For Nb2W2Mo3 (R3m), we look for the pressure at which the lattice parameter a equals 2.9614 Å within a tolerance of 0.0070 Å. The answer is found by running PBEsol calculations in VASP 6.6.1 at several settings. Calculations in this data set can be run only at 0, 5, 10 and 20 GPa, and no intermediate settings are available.

Starting at 0 GPa, the value obtained is 3.0174 Å. The value so far was too high, and since pressure usually shortens the lattice parameters, the search moved to 10 GPa, which gave 2.9751 Å. That step moved toward the target without reaching it. Going further in the same direction, the run at 20 GPa gives 2.9386 Å. Between the neighbouring settings 10 GPa and 20 GPa the result passes the target of 2.9614 Å, but neither of them lands within the tolerance, and no setting satisfies the search. The nearest result belongs to 10 GPa, with 2.9751 Å. Interpolating linearly between the two gives an estimate of about 13.8 GPa.